Using VASP 6.6.1 with PBEsol, minimum direct gap is calculated candidate by candidate to find which of 9 crystals of space group P2_1/c reaches 0.92 eV within 0.20 eV.

For each candidate, the formation energy from earlier calculations is shown below.

```json
[
  {"candidate": "AgP2", "formation energy (eV/atom)": -0.04},
  {"candidate": "K2TiCl6", "formation energy (eV/atom)": -1.85},
  {"candidate": "RbAuBr4", "formation energy (eV/atom)": -0.89},
  {"candidate": "BaPTe3", "formation energy (eV/atom)": -0.70},
  {"candidate": "MgAlPO5", "formation energy (eV/atom)": -2.81},
  {"candidate": "CuTe2I", "formation energy (eV/atom)": -0.17},
  {"candidate": "Na3YF6", "formation energy (eV/atom)": -3.28},
  {"candidate": "RbHSO4", "formation energy (eV/atom)": -1.67},
  {"candidate": "La2YScO6", "formation energy (eV/atom)": -3.60}
]
```

Earlier results for crystals of space group P2_1/c indicate that those with a higher formation energy mostly have a smaller minimum direct gap, which is used to guide the search.

The first candidate, Na3YF6, gives a minimum direct gap of 6.61 eV. Next is AgP2, whose formation energy of −0.04 eV/atom is higher. Its result is 0.64 eV. From a straight line through the two latest points, the target lies near a formation energy of −0.19 eV/atom. We calculate CuTe2I, at −0.17 eV/atom, and obtain 0.88 eV. Since this agrees with the target of 0.92 eV, the search ends with this crystal.